Which of the crystals that contain strontium has the wanted formation energy

Goal: among 16 crystals that contain strontium, one with a formation energy of -3.5301 eV/atom, within 0.1000 eV/atom. The formation energy is calculated per candidate with optB88-vdW in VASP 6.6.1.

Previous calculations provide the mean nearest-neighbour distance of each candidate. The table lists them.

```
candidate  structure  mean nearest-neighbour distance (Å)
SrZnCuGe2      I-4m2                                 2.70
SrCuAuGe2      I-4m2                                 2.73
SrZnO2          Cmcm                                 2.14
SrCuPdGe2      I-4m2                                 2.69
Sr2TiSnO6     P4/mcc                                 2.11
SrCuAgGe2      I-4m2                                 2.72
Sr2TiSnO6     P4/mbm                                 2.12
Sr2GaSbO6     P4/mmm                                 2.11
SrCd2S3         Cmmm                                 2.65
SrTiO3           R3c                                 2.07
Sr3GaO         Pm-3m                                 2.77
SrMg3          Fm-3m                                 3.31
BaSrZn2O4       Amm2                                 2.16
Sr2AuAs      Heusler                                 3.29
Sr2N            R-3m                                 2.60
SrAlSiH         P3m1                                 2.12
```

Among crystals that contain strontium, a larger mean nearest-neighbour distance has mostly gone with a higher formation energy in earlier results. The search uses this to choose candidates.

We start with SrMg3 and obtain a formation energy of -0.0449 eV/atom.

We need a lower value and therefore a smaller mean nearest-neighbour distance. The next candidate, SrTiO3 (2.07 Å), yields -3.5076 eV/atom.

This crystal is the one that was looked for, and the search ends.